Progress on finding the strain along [1-100] under uniaxial stress that gives WS2 (R3m) the wanted volume per atom

Our aim was to locate the strain along [1-100] under uniaxial stress at which WS2 (R3m) has a volume per atom of 18.11 Å³, allowing a deviation of 0.01 Å³, and we did this through a series of HSE06+D3 calculations in VASP. The set of settings we were able to run comprises 0, +0.5, +1 and +1.5 % and nothing else.

We began at +1 % and obtained 18.13 Å³. Since stretching a crystal usually gives it more volume, and the value found so far was too high, the search shifted to 0 %, where the result was 18.01 Å³. The results at 0 % and +1 % lie on either side of the target, so we continued at +0.5 %, between them, obtaining 18.06 Å³. The search ended without a setting that meets the tolerance. The target of 18.11 Å³ lies between the results for the neighbouring settings +0.5 % and +1 %, but neither comes close enough, and the nearer of the two is +1 % with 18.13 Å³. A straight line between the two results reaches the target at about +0.86 %.